# Finding the biaxial strain in the (0001) plane that gives ZnS (wurtzite) a set volume per atom

The task: find the biaxial strain in the (0001) plane that gives ZnS (wurtzite) a volume per atom of 18.851 Å³, within 0.030 Å³. We calculate with LDA in SIESTA. Only a fixed set of settings is available: 0, +0.75, +1.5 and +2.25 %.

The search starts at 0 %, with a result of 18.515 Å³. Our current result is too low. Because stretching a crystal usually gives it more volume, we choose +1.5 % next. That run gives 18.861 Å³. We are within the tolerance now, and the search stops after two runs. An interpolation gives about +1.457 % for exactly 18.851 Å³.